# Exercise: a search through crystals of space group R3 for a chosen density

We have 13 crystals of space group R3 and want the one with a density of 6.152 g/cm³, allowing 0.300 g/cm³. The density is calculated with PET-OMat-S in UPET for one candidate at a time.

Before starting, here is the mean atomic mass of every candidate:

```
candidate,mean atomic mass (u)
Ga3PN2,44.7
In6Ni2CuAg3Au3,119.0
WMo,139.9
MnCoRu2O6,41.2
Ni3TeO6,40.0
Ge7Sn5,91.8
Li2TaSbS6,50.9
FeRuBi2O6,67.1
Al4Pt3Rh,99.5
ScAlFe2O6,28.0
MnBiO3,62.4
Mg2ZrVS6,38.3
LiNbWO6,42.2
```

Earlier results for crystals of space group R3 show that those with a higher mean atomic mass mostly have a higher density. We use this to guide the choice. Starting with Al4Pt3Rh, we get a density of 11.330 g/cm³. Since we are above the target, we move to a lower mean atomic mass and try MnCoRu2O6, with a mean atomic mass of 41.2 u. This gives 6.313 g/cm³. We are within the tolerance now, so the search stops here with this crystal after two runs.